The question is at which strain along [001] under uniaxial stress the uniaxial stress of Mg3Zn5O8 (Pm) reaches -2.1 GPa, within 0.2 GPa. Calculations with PET-OMAD-S+D3(BJ) in UPET 0.3.1 answer it. Runs are possible only at the following settings: -2, -1, +1 and +2 %.

Run 1: +1 %. Result: 1.0 GPa. Status: the value is too high. Known relation: more stretching needs more tensile stress. Next setting: -2 %. Result: -2.0 GPa. This value is within the tolerance around the target of -2.1 GPa. The search is complete after two runs.